We seek, among 12 crystals of space group P6_3/mmc that contain oxygen, a crystal whose electronic permittivity is 5.36, to within 0.09. Candidates are calculated one after another with r2SCAN in the unnamed code. The minimum direct gap of each candidate has been calculated before. The table that follows reports these results.

| candidate | minimum direct gap (eV) |
|---|---|
| LiYO2 | 3.900 |
| MgO | 4.093 |
| ScAgO2 | 3.100 |
| Al11InO17 | 4.110 |
| SrO | 3.032 |
| LaAgO2 | 3.385 |
| LiLaO2 | 3.794 |
| YCuO2 | 3.018 |
| AlAgO2 | 2.998 |
| LiTaO2 | 2.133 |
| Ba3BPO3 | 2.016 |
| LiScO2 | 4.344 |

Among crystals of space group P6_3/mmc that contain oxygen, a larger minimum direct gap has in earlier results mostly gone together with a lower electronic permittivity. The search draws on this tendency.

For LiLaO2, the first candidate, the calculation yields 3.32.

The next candidate, AlAgO2, has a smaller minimum direct gap of 2.998 eV, since the last result was too low. It gives 5.31.

With this result the target is met within the tolerance. This crystal is the answer, and the search took two runs.